## Finding a match for a given formation energy in crystals of three elements

Which of these 10 crystals of three elements has a formation energy of −0.552 eV/atom, within 0.100 eV/atom? We calculate the formation energy one candidate at a time, using LDA in ABINIT.

The table lists the mean nearest-neighbour distance for each candidate, from earlier calculations.

```
candidate     structure  mean nearest-neighbour distance (Å)
AlInO3              R3c                               1.9128
ScAlO3              R3c                               1.8899
MgAgAs     half-Heusler                               2.6552
Mo3P2C              R32                               2.3216
MgCdSe2            P3m1                               2.5626
YScO3               R3c                               2.0705
YGa5N6             P3m1                               1.9512
BaSrAl8            Cmmm                               2.7776
LiAlSi     half-Heusler                               2.5271
Mg3ZnS4            P3m1                               2.3704
```

Earlier results on crystals of three elements are used here. In that group, the formation energy is mostly higher where the mean nearest-neighbour distance is larger. The first run is on AlInO3. It gives −2.633 eV/atom. Below target. Next candidate: Mg3ZnS4, whose mean nearest-neighbour distance is larger at 2.3704 Å. Result: −1.347 eV/atom. By a straight line through the last two results, the target lies near 2.6533 Å in mean nearest-neighbour distance. MgAgAs is closest at 2.6552 Å. It gives −0.255 eV/atom. Linear estimate from the last two results: mean nearest-neighbour distance near 2.5777 Å. Closest remaining candidate: MgCdSe2, at 2.5626 Å. Result: −0.892 eV/atom. Search closed. Based on the results so far and the search rule, the target crystal should have a mean nearest-neighbour distance between 2.5626 Å and 2.6552 Å. No untried candidate falls in that range. The closest result was that of MgAgAs, at −0.255 eV/atom.